We want to know at which biaxial strain in the (0001) plane the band gap of WMoSe4 (P-6m2) reaches 0.91 eV, within 0.01 eV. We answer this with vdW-DF calculations in SIESTA. Before these calculations, all structures were relaxed with a different method, PBE+D3(BJ). Runs are available at -1.6, -0.8, 0, +0.8 and +1.6 % and at no other settings.

We begin at 0 % and obtain 0.85 eV. Since the result is below the target and one run gives no direction, we add a run at -0.8 %, which yields 0.88 eV.

At -1.6 %, the available setting closest to the linear estimate of -1.60 % from the last two runs, the result is 0.91 eV. That is within the tolerance, and the search stops here, after three runs in total.